**Which of the crystals of space group Cm has the wanted band gap**

The goal is to find, among 14 crystals of space group Cm, a crystal whose band gap is 0.874 eV to within 0.200 eV. The band gap was computed with HSE06 in VASP, candidate by candidate. For the geometries, I used structures that had already been relaxed with PBEsol, a different method.

Known mean atomic mass for all candidates:

| candidate | mean atomic mass (u) |
|---|---|
| YSc2AlN4 | 33 |
| Al5InAs5P | 55 |
| NaLiAs2Se4 | 62 |
| Sc2TiSiO7 | 25 |
| Sc2InBiO6 | 51 |
| GaInN2 | 53 |
| CdHg2Se3 | 125 |
| MgZn4O5 | 37 |
| Al2GaSb3 | 81 |
| ScAl2InO6 | 31 |
| GeSn3Te2Se2 | 105 |
| CdHgSn2Te4 | 133 |
| Ba3TiAl2O8 | 46 |
| MgVAsO6 | 27 |

The earlier results for crystals of space group Cm point to a trend: a higher mean atomic mass mostly goes along with a smaller band gap. That's what guides the choice here.

The first calculation is for GaInN2. It gives 1.742 eV. That's too high, so next is a crystal with a higher mean atomic mass: NaLiAs2Se4, at 62 u. It gives 0.908 eV. This one meets the target of 0.874 eV, so the search ends here after two runs.